The task is to find which of 13 crystals that contain sodium has a mean nearest-neighbour distance of 2.473 Å, within 0.040 Å. For this, the mean nearest-neighbour distance of one candidate after another is calculated with PBE, using VASP 6.6.1. Each candidate has a known mean atomic mass, and these values are listed in the following table.

| candidate | mean atomic mass (u) |
|---|---|
| Na6CuAuO4 (Cmmm) | 38.5 |
| NaAu3S2 (C2/m) | 113.0 |
| NaSr3BiO6 (R-3c) | 53.7 |
| K3Na (Fm-3m) | 35.1 |
| NaTmO2 (I4_1/amd) | 56.0 |
| Na2CuW2O8 (P-1) | 46.6 |
| Na2PbO2 (C2/c) | 57.0 |
| KNaPbN2 (P-4m2) | 59.5 |
| NaCuO (I4/mmm) | 34.2 |
| Na3AuBr4 (I4/mmm) | 73.2 |
| NaZnSb (P4/nmm) | 70.0 |
| NaCrO2 (C2/m) | 26.7 |
| KNaTaNbO6 (R3) | 43.2 |

In earlier results for crystals that contain sodium, crystals with a higher mean atomic mass mostly showed a larger mean nearest-neighbour distance. Candidates are therefore picked with this trend in mind.

The calculation is first made for NaTmO2, giving 2.291 Å. A higher mean atomic mass should bring the value up, so KNaPbN2 is chosen, with 59.5 u. Its result is 2.468 Å. The target, 2.473 Å, is met within the tolerance, so the search ends with this crystal after two runs.